The search covers 17 crystals that contain nitrogen, looking for a minimum direct gap of 3.26 eV within 0.20 eV, and each candidate is calculated individually with r2SCAN+D4 in VASP 6.6.1. Before these calculations, all structures had been relaxed with PBEsol.

The mean atomic mass, known beforehand for all candidates, is given in the table below.

| candidate | structure | mean atomic mass (u) |
|---|---|---|
| GaIn3N4 | P2/m | 58.8 |
| GaN | wurtzite | 41.9 |
| Ca2IN | R-3m | 55.3 |
| AlB2N3 | Imm2 | 15.1 |
| GaAlN2 | R-3m | 31.2 |
| Si3N4 | I-43d | 20.0 |
| GaAlN2 | P3m1 | 31.2 |
| AlB4N5 | R3m | 14.0 |
| AlGa2N3 | Imm2 | 34.7 |
| BNO4 | I-4 | 14.8 |
| InAlN2 | R3m | 42.5 |
| Al5InN6 | P3m1 | 27.8 |
| La2I2NCl | P-4m2 | 96.8 |
| Sr2CN2Cl2 | C2/m | 40.9 |
| AlGa2BN4 | P-42m | 29.2 |
| AlIn2N3 | Imm2 | 49.8 |
| SrMg2N2 | P-3m1 | 32.8 |

Earlier results for crystals that contain nitrogen show that those with a higher mean atomic mass mostly have a smaller minimum direct gap, which helps guide the choice of the next candidate. Starting with SrMg2N2, the calculation gives 2.45 eV. The result is too low, so a crystal whose mean atomic mass is lower comes next. That is Si3N4 (20.0 u), which gives 4.89 eV. A linear estimate from the last two results points to a mean atomic mass of roughly 28.6 u. The nearest remaining crystal is AlGa2BN4 (29.2 u), and its result is 3.37 eV. That matches the target of 3.26 eV, and the search ends after three runs.